At which biaxial strain in the (001) plane does the effective hole mass of ZrWO5 (Pm) reach 2.039 mₑ, within 0.010 mₑ? This is answered here by calculations with PBEsol in VASP. The data set covers the settings -1, 0, +1 and +2 % and no others.

Run one is made at 0 %. It gives 1.969 mₑ. That lies too low. To learn which way the value moves, a second run is made at +2 %. It gives 2.111 mₑ. The last two results, joined by a straight line, reach the target at about +1.0 %. Taking the nearest available setting, +1 %, gives 2.038 mₑ. This is within the tolerance, so the search ends here.